# A survey of crystals that contain lead for a chosen minimum direct gap

The aim is to identify one of 9 crystals that contain lead with a minimum direct gap of 2.0 eV, accurate to 0.1 eV, and PBE calculations in SIESTA are carried out candidate by candidate. For each of the candidates, the volume per atom has already been calculated in earlier work, and these values are collected in the table below.

```
candidate     structure  volume per atom (Å³)
Cs2Pb2Br3Cl3      P-4m2                 40.58
PbClF            P4/nmm                 20.76
Tl2SnPbI6          P4/m                 46.48
TaAlPb2O6          Amm2                 12.57
Pb2TeSe            P3m1                 41.12
Li2MgPbP2O8         P-3                 11.25
HgPbTe2             R3m                 42.62
TiSnPb2O6          I4/m                 13.35
LiPbBO4             I-4                 12.37
```

Among crystals that contain lead, earlier results indicate that a larger volume per atom mostly goes together with a smaller minimum direct gap, which served as a guide in selecting the next candidate.

The search starts with Pb2TeSe, for which the calculation gives 1.1 eV.

Because the last value is too low, PbClF is chosen next for its smaller volume per atom of 20.76 Å³, yielding 3.4 eV.

The value lies above the target, which points to a candidate whose volume per atom is larger. For Cs2Pb2Br3Cl3, with 40.58 Å³, the result is 2.0 eV.

As this result meets the target within the tolerance, this crystal is the one being looked for, and the search was complete after three runs.